Goal: a density of 8.111 g/cm³ (tolerance 0.010 g/cm³) for Zr6HfTiN8 (P2/m), by adjusting the strain along [010] under uniaxial stress. Method: PBEsol in VASP 6.6.1. I can only run calculations at the following settings: -3, -1.5, 0, +1.5 and +3 %.

The first run, at −3 %, gave 8.136 g/cm³.

The value so far is too high. Since stretching a crystal usually lowers its density, I moved to −1.5 %, which gave 8.078 g/cm³.

I found no setting that gives 8.111 g/cm³ within the tolerance. The settings −3 % and −1.5 % are adjacent, and their results lie on either side of the target without reaching it. Of the two, −3 % comes closest with 8.136 g/cm³. Interpolating linearly, the target would be reached at about −2.4 %.